Question: which of 11 crystals that contain lithium has a band gap of 0.6 eV, within 0.1 eV? The band gap is calculated with PW91 in SIESTA, one candidate at a time.

Table: formation energy of the candidates, from earlier calculations.

| candidate | structure | formation energy (eV/atom) |
|---|---|---|
| Ba2LiAgF6 | Fm-3m | -3.255 |
| Li9Si4 | P6_3/mmc | -0.271 |
| Li18Si5Ge3 | P3m1 | -0.310 |
| LiBiO2 | I4_1/amd | -1.397 |
| LiYTi2O6 | Pmn2_1 | -3.186 |
| Li4Zr3Ti | I4mm | 0.099 |
| Li2MnN2 | P-3m1 | -0.670 |
| LiCr4SbO8 | I-4m2 | -2.001 |
| LiScNb2O6 | P4/mmm | -2.588 |
| Li5Zr2 | R-3m | 0.360 |
| Sr3LiTaO6 | R-3c | -3.096 |

For crystals that contain lithium, earlier results indicate that the band gap is mostly smaller when the formation energy is higher. This is used to select candidates.

1. Sr3LiTaO6 is taken first. Result: 3.8 eV.
2. Since the result exceeds the target, the search turns to Li4Zr3Ti, whose formation energy is higher, at 0.099 eV/atom. Its result is 0.0 eV.
3. A straight line through the last two results puts the target at a formation energy of about -0.405 eV/atom. Of the remaining candidates, Li18Si5Ge3 comes nearest (-0.310 eV/atom). It gives 0.0 eV.
4. The value is below the target. The next candidate, Li2MnN2, has a lower formation energy (-0.670 eV/atom) and gives 0.5 eV.

This crystal satisfies the tolerance for the target value 0.6 eV, which ends the search after four runs.